# Matching a wanted minimum direct gap within a set of crystals that contain carbon

The target is a minimum direct gap of 3.2 eV, within 0.2 eV. There are 14 crystals that contain carbon to choose from. Each is calculated in turn with vdW-DF-C09 in SIESTA. We start from known values of the volume per atom. Earlier calculations give them for all candidates, as listed below.

| candidate | volume per atom (Å³) |
|---|---|
| GeSiC2 (P-6m2) | 14.73 |
| SiC (wurtzite) | 10.58 |
| Si4GeC5 (I-4m2) | 10.87 |
| NaCNO (R3m) | 13.84 |
| TiSi4C5 (I-4m2) | 11.07 |
| SnC (zinc blende) | 16.48 |
| TiC (zinc blende) | 13.00 |
| Li3SnC2 (Imm2) | 17.09 |
| SiC (P6_3mc) | 10.59 |
| SiC (zinc blende) | 10.58 |
| Hf2CN4 (P-3m1) | 12.18 |
| Si4SnC5 (I-4m2) | 11.58 |
| Ag2CO3 (P2_1/m) | 12.02 |
| SiC (R3m) | 10.58 |

We choose candidates using a trend in earlier results for crystals that contain carbon. In these, the minimum direct gap is mostly smaller when the volume per atom is larger.

We start with SiC (wurtzite), which gives 3.9 eV. The result is above the target. The next choice is Si4SnC5, with a larger volume per atom of 11.58 Å³. It gives 1.2 eV. A linear estimate from the last two results gives a volume per atom of about 10.84 Å³. The closest remaining candidate is Si4GeC5, at 10.87 Å³. It gives 1.5 eV. This is too low, so the next candidate has a smaller volume per atom: SiC (P6_3mc), with 10.59 Å³. It gives 3.3 eV. The value fits the target within the tolerance. The search ends after four runs.